# Finding a crystal with a given band gap among crystals that contain zinc

The task was to identify, among 15 crystals that contain zinc, a crystal with a band gap of 2.0 eV ± 0.1 eV. I calculated candidates one by one using PBEsol in CP2K. I took the structures from an earlier relaxation at the r2SCAN level. For every candidate, the mean atomic mass was known beforehand. It is listed below.

```
candidate   structure  mean atomic mass (u)
ZnAl2SnN4          Pm                 36.76
SrZnO2           Cmcm                 46.25
MgZn2O3        Cmc2_1                 33.84
ZnCd6Te6Se         Cm                113.17
Hf4ZnCdO10       Amm2                 65.73
Zn2CdTe3       Cmc2_1                104.33
Zn2CdS3        Cmc2_1                 56.56
MgZnO2            R3m                 30.42
MgZnMo2O8          P2                 34.13
MgZn4S5           R3m                 44.61
ZnCdSi4O10       Amm2                 28.13
Cu2ZnSnSe4        I-4                 78.38
ZnAu2O4        I4_1/a                 74.76
Zn6Sb3As         R-3m                 83.25
Mg3Zn3P4        P-43m                 39.30
```

Earlier results for crystals that contain zinc show that those with a higher mean atomic mass mostly have a smaller band gap. I use this to guide the choice.

1. My first calculation was for ZnCdSi4O10. It gave 2.6 eV.
2. Since the value exceeds the target, I took MgZn4S5, whose mean atomic mass is higher at 44.61 u. The result was 2.0 eV.

This crystal is the one I was looking for.